### Finding the biaxial strain in the (001) plane that gives TiTa2Al9 (Fmmm) a chosen volume per atom

The biaxial strain in the (001) plane is varied for TiTa2Al9 (Fmmm). The aim is a volume per atom of 15.59 Å³, with a tolerance of 0.02 Å³. The unnamed code computes each run with PBEsol. Only the following settings can be computed: 0, +0.5, +1 and +1.5 %.

The first run is at +0.5 %. It gives 15.72 Å³. The value so far is too high. We know that stretching a crystal usually gives it more volume. The next setting is therefore 0 %. It gives 15.58 Å³.

This matches the target of 15.59 Å³ within the tolerance. The search ends after two runs. Interpolated between runs, the exact target of 15.59 Å³ lies near +0.036 %.